Electron affinity of CdSe (zinc blende) as a function of thickness of a film with (110) faces

At which thickness of a film with (110) faces does the electron affinity of CdSe (zinc blende) equal 4.344 eV, within 0.030 eV? PBEsol calculations in GPAW are used to answer this. Runs are available at 4.3, 6.5, 8.6 and 10.8 Å and at no intermediate or further settings.

The first calculation is done at 6.5 Å and gives 4.152 eV.

Too low a value was obtained. With only one run the direction is unknown, so a second one is done at 8.6 Å. It gives 4.349 eV.

The result is within the tolerance, which ends the search. In total, two runs were needed.